Matching a required lattice parameter a within a set of crystals of space group P6_3mc that contain tellurium

Candidates: 11 crystals of space group P6_3mc that contain tellurium. Wanted: a lattice parameter a of 4.47 Å, allowing 0.01 Å. Each is calculated in turn with PBEsol in VASP.

Before starting, the mean atomic mass of each crystal is available, as follows.

| candidate | mean atomic mass (u) |
|---|---|
| HgTe | 164.09 |
| Zn2TeS | 72.60 |
| Zn2HgTe3 | 119.02 |
| Zn2CdTe3 | 104.33 |
| MgZnCdTe3 | 97.48 |
| Cd2TeSe | 107.85 |
| CuTeCN | 54.29 |
| HgPbTe2 | 165.75 |
| MgHgTe2 | 120.02 |
| Hg2TeS | 140.21 |
| HgCdTe2 | 142.05 |

Guide for the search: among crystals of space group P6_3mc that contain tellurium, the mean atomic mass and the lattice parameter a have mostly risen together in earlier results, a higher mean atomic mass going with a larger lattice parameter a.

1. First candidate: MgHgTe2, lattice parameter a 4.60 Å.
2. Result above target. Next candidate MgZnCdTe3, whose mean atomic mass of 97.48 u is lower. It gives 4.47 Å.

This crystal meets the target of 4.47 Å. Search ended after two runs.